# Adjusting the pressure to set the lattice parameter a of VW2Si6 (Immm)

Calculations at the PBEsol level in VASP were used to locate the pressure at which VW2Si6 (Immm) attains a lattice parameter a of 3.126 Å, to within 0.004 Å. Runs can be carried out only at 0, 4, 8, 12 and 16 GPa, with no intermediate settings.

At 0 GPa, the initial run returns 3.180 Å.

So far the value is too high. It is known that pressure usually shortens the lattice parameters, and the search therefore continues with 8 GPa, for which we obtain 3.141 Å.

A straight line through the last two runs reaches the target at about 11.1 GPa. The nearest available setting is 12 GPa, which gives 3.124 Å.

The value is within the tolerance, which ends the search.